Which share of S replaced by Te gives Li2S (antifluorite) a bulk modulus of 27.3 GPa, within 0.7 GPa? Runs with PBEsol in Quantum ESPRESSO 7.5 settle it. Runs can be done only at 0, 25, 75 and 100 %.

The first run, at 25 %, gives 37.0 GPa. The value is too high, and with only one run the direction is open, so a second run is made at 75 %. Result: 30.0 GPa. A linear estimate based on the last two runs gives about 94 %. The closest setting available is 100 %, with 27.3 GPa. That meets the target 27.3 GPa within the tolerance. Search complete after three runs.